Among 12 films with (001) faces, one with an electron affinity of 3.694 eV within 0.090 eV is sought. Candidates are calculated one after another using PBEsol in GPAW with local orbitals. Values of band gap for the candidates, obtained in earlier calculations, are collected in the table below.

```
candidate,crystal structure,film,band gap (eV)
ZrTiO4(001),C2/m,13.0 Å,2.96
PbSe(001),rock salt,18.5 Å,0.71
HfTiO4(001),C2/m,12.9 Å,3.06
TiCu4S4(001),I-42m,10.5 Å,0.87
AgF(001),rock salt,4.9 Å,0.20
MgS(001),rock salt,5.2 Å,3.26
ZrO2(001),P4_2/mnm,6.5 Å,3.77
SiO2(001),rutile,4.0 Å,1.89
SnTe(001),rock salt,15.7 Å,0.21
HfO2(001),P2_1/c,10.4 Å,3.65
PtP2(001),Pa-3,5.7 Å,0.51
TiO2(001),C2/m,18.8 Å,2.43
```

The choice of candidates rests on a trend seen in earlier results for films with (001) faces, where a larger band gap mostly comes with a smaller electron affinity. The search begins with PtP2(001), whose electron affinity comes out as 4.984 eV. The value lies above the target. The search therefore moves to TiO2(001), with a larger band gap of 2.43 eV, and obtains 4.604 eV. A result above the target calls for a crystal with a larger band gap. The next candidate, ZrO2(001) (3.77 eV), gives 2.774 eV. A straight line through the last two results places the target at a band gap of about 3.10 eV. Of the remaining candidates, HfTiO4(001) comes closest (3.06 eV) and gives 3.762 eV. The result matches the target of 3.694 eV within the tolerance, so this is the crystal that was looked for.